Among 11 crystals of space group Cm, we look for one with an effective electron mass of 0.61 mₑ, within 0.03 mₑ. Each candidate is calculated in turn, using PBEsol in GPAW 26.7.0. The band gap of each candidate is known from earlier calculations and is listed below.

```
candidate       band gap (eV)
Na2CdSnSe3S              0.82
AlGa4SbAs4               0.37
Mg3Zn5O8                 1.42
BaZr2PbO6                3.40
Rb3Ge3I6BrCl2            0.47
Ba2Zr3HfSn2O12           2.84
Mg2Zn3O5                 1.50
AlGaIn2Se6               0.60
Zn3Cd3TeSe3S2            0.78
Cd4TeSeS2                0.40
Ca4IBr7                  3.90
```

Earlier results for crystals of space group Cm show that those with a larger band gap mostly have a larger effective electron mass. This guides the choice of the next candidate.

For the first candidate, Rb3Ge3I6BrCl2, the calculation gives 0.09 mₑ.

Too low. The next candidate, Ba2Zr3HfSn2O12, has a larger band gap (2.84 eV) and gives 0.78 mₑ.

The result lies above the target. We therefore move to Mg2Zn3O5, with a smaller band gap of 1.50 eV, and obtain 0.24 mₑ.

It is worth recording where this search finishes. The bounds on the band gap are 1.50 eV and 2.84 eV, fixed by the results so far and by the guiding rule, and no untried crystal falls between them. The best we managed was 0.78 mₑ, for Ba2Zr3HfSn2O12, after three runs in total.